# The mean nearest-neighbour distance of LiMo3S6 (P-3m1) as a function of pressure, and where it meets the target

For LiMo3S6 (P-3m1), we look for the pressure that brings the mean nearest-neighbour distance to 2.3987 Å, allowing a tolerance of 0.0010 Å. Each run is a calculation with PBE+D3(BJ) in VASP. It is worth stating the constraint explicitly: the only settings available for runs are 0, 1.5, 3 and 4.5 GPa.

At 0 GPa, the starting point, the result is 2.4252 Å. The value so far is too high. Since pressure usually brings the atoms closer together, the next setting should lie on the side this indicates, and so we take 3 GPa, which gives 2.4072 Å.

A linear estimate from the last two runs puts the target at roughly 4.4 GPa. The nearest setting is 4.5 GPa, which gives 2.3990 Å. The result is close enough to the target of 2.3987 Å, and no further runs are needed.

Set out in sequence, the runs just described are as follows.

```
pressure (GPa)  mean nearest-neighbour distance (Å)
0                                            2.4252
3                                            2.4072
4.5                                          2.3990
```